# A worked example: the minimum direct gap of Al3B5N8 (Amm2) as a function of the pressure

The task: find the pressure at which Al3B5N8 (Amm2) has a minimum direct gap of 3.049 eV, give or take 0.005 eV. Calculations with r2SCAN+rVV10, run in VASP 6.6.1, will answer it. In this tutorial, the only settings we can run are 0, 2, 4 and 6 GPa.

Starting at 0 GPa, the result is 2.985 eV.

Because we started at an extreme setting and the result was too low, there is only one direction left to go. Next comes 2 GPa, which gives 3.049 eV.

Since this lies within the tolerance, no further runs are needed.